## Finding the biaxial strain in the (001) plane at which NbCo2 (cubic Laves) reaches a target density

Calculations with PBE in VASP 6.6.1 were used to determine the biaxial strain in the (001) plane at which NbCo2 (cubic Laves) attains a density of 9.29 g/cm³, within 0.02 g/cm³. Within this study, runs can be made at -2, -1, 0, +1 and +2 % and at no other setting.

We started at 0 %, which gives 9.23 g/cm³. At this stage the result was too low. It is known that stretching a crystal usually lowers its density, so -2 % was chosen next, giving 9.43 g/cm³. At -1 %, the setting closest to the linear estimate of -0.6 %, the result is 9.33 g/cm³. Between the adjacent settings -1 % and 0 % the result passes through the target of 9.29 g/cm³, yet neither falls within the tolerance. -1 % gives the nearest value, 9.33 g/cm³. Interpolating linearly, the target would be met at about -0.6 %.